The task is to find a pressure for HfTeSe (C2/m). At that pressure, the mean nearest-neighbour distance should be 2.6824 Å, within 0.0020 Å. Calculations with SCAN+rVV10 in VASP 6.6.1 answer this. The settings at which a calculation may be performed are restricted to 0, 2, 4 and 6 GPa.

A first calculation at 2 GPa gives 2.7079 Å. So far the result was too high. It is known that pressure usually brings the atoms closer together. That pointed to 4 GPa as the next setting. The run gave 2.6942 Å. A linear estimate puts the target near 5.7 GPa. The nearest setting available is 6 GPa. There the result is 2.6816 Å. The target is 2.6824 Å, and this is within the tolerance. We stop here.